### Setting the biaxial strain in the (001) plane to match a wanted density for BaSrTi2O6 (Fm-3m)

We want to find the biaxial strain in the (001) plane at which BaSrTi2O6 (Fm-3m) has a density of 5.51 g/cm³, give or take 0.01 g/cm³. The runs use r2SCAN in VASP. The settings available for a run are 0, +0.5, +1 and +1.5 %, and nothing in between.

Our first setting is +1.5 %, which gives 5.47 g/cm³. We know that stretching a crystal usually lowers its density. With the current value too low, the workflow steps to +1 % and obtains 5.51 g/cm³. That is close enough to 5.51 g/cm³, and the search ends after two runs.